## Finding the pressure that gives Mg2SeS (P3m1) a chosen minimum direct gap

At what pressure does the minimum direct gap of Mg2SeS (P3m1) reach 4.165 eV, to within 0.020 eV? We answer this with calculations using G0W0@PBE in ABINIT. We did not relax the structures with the same method: that step had already been done with PBE. Only the settings 0, 1, 2 and 4 GPa are open to calculation, and no values in between can be tried.

We begin at 2 GPa and obtain 4.357 eV. Too high, then. One point says nothing about direction, so we add a run at 0 GPa and obtain 4.177 eV. The search is finished, since this value is close enough to 4.165 eV. It took two runs.